Among 10 crystals that contain oxygen, a crystal with a refractive index of 2.10, within 0.02, was sought. Candidates were calculated one after another using r2SCAN+D3(BJ)-ATM in the unnamed code. The geometries had been relaxed with a different method, r2SCAN, prior to these calculations. For each candidate, band gap was available from earlier calculations and is shown here.

| candidate | band gap (eV) |
|---|---|
| YNbO4 (I4_1/a) | 4.4 |
| HfO2 (rutile) | 4.5 |
| MgAlGaO4 (Cm) | 4.0 |
| ScNbO4 (I4_1/a) | 3.8 |
| SiO2 (rutile) | 6.5 |
| K2TaNbO6 (Cm) | 2.6 |
| ScZnGaO4 (R3m) | 2.9 |
| MgAl2O4 (R3m) | 5.5 |
| YScNb2O8 (I-4) | 4.0 |
| HfSiO4 (I4_1md) | 4.0 |

Earlier results for crystals that contain oxygen showed that those with a larger band gap mostly had a lower refractive index. This guided the choice of candidates. For the first candidate, SiO2, the calculated refractive index was 1.80. The value was too low. The search moved to a smaller band gap with HfO2 (4.5 eV), which gave 2.09. This crystal met the tolerance, and the search ended with it. In total, two runs were made.